At which number of layers does the minimum direct gap of WMoSe3S (Pmn2_1) reach 1.3 eV, within 0.1 eV? Calculations with r2SCAN+D3(BJ) in the unnamed code answer this. The possible settings are 1, 2, 3 and 4 layers, and no others.

A first calculation at 3 layers yields 1.0 eV.

The value is too low. With only one point, the direction is unclear, so we try 2 layers, which gives 1.3 eV. The result is within tolerance, which ends the search after two runs.